# Finding the share of Sn replaced by Ge that sets the mean nearest-neighbour distance of Sn (Ia-3)

Which share of Sn replaced by Ge brings the mean nearest-neighbour distance of Sn (Ia-3) to 2.5686 Å within 0.0200 Å? Runs with PET-OMAD-S in UPET 0.3.1 answer this. The available settings are 0, 25, 50, 75 and 100 %. No other settings can be run.

At 100 %, the first run gives 2.4505 Å. After a first run at the end of the range that came out too low, only one direction is left. 50 % gives 2.5754 Å. This is within the tolerance, so the search ends. Exactly 2.5686 Å would need about 52.7 %, by interpolation between runs.